### A search over crystals that contain copper for a chosen net spin moment per atom

Here the question is which crystal among 12 crystals that contain copper reaches a net spin moment per atom of 0.825 μB, within 0.030 μB. We calculate the net spin moment per atom candidate by candidate with r2SCAN in the unnamed code. The crystal structures used here had been relaxed beforehand with PBE. For every candidate the density of states near the Fermi level is known from earlier calculations, and the table below summarises these values.

```
candidate          DOS within 0.2 eV of the Fermi level (states/eV per atom)
Cu2AgF4 (Cmmm)                                                          0.43
Nd2CuO4 (I4/mmm)                                                        1.26
Ni2Cu5 (R-3m)                                                           0.53
Co2CuAg (P4mm)                                                          0.68
FeCu4 (R-3m)                                                            0.46
FeCuTeO (P3m1)                                                          0.51
MnAl2Cu (P4/mmm)                                                        0.38
Zn2Cu3O5 (R-3m)                                                         0.43
Mg4CuO5 (R-3m)                                                          0.43
BaCu2GeO4 (P-3m1)                                                       0.61
ZnCu2SiO4 (P-3m1)                                                       0.25
Co3Cu2Pt3 (R3m)                                                         0.66
```

We can guide the search with a trend seen in earlier results for crystals that contain copper: where the density of states near the Fermi level is higher, the net spin moment per atom is mostly larger as well. We start with Zn2Cu3O5, whose net spin moment per atom comes out as 0.300 μB. Because the value is below the target, we look for a higher density of states near the Fermi level and take Co2CuAg (0.68 states/eV per atom). Its result is 0.914 μB. A straight line through the last two results puts the target at a density of states near the Fermi level of about 0.64 states/eV per atom. Nearest remaining: Co3Cu2Pt3 (0.66 states/eV per atom), which gives 0.802 μB. Co3Cu2Pt3 meets the target of 0.825 μB with 0.802 μB, after three runs.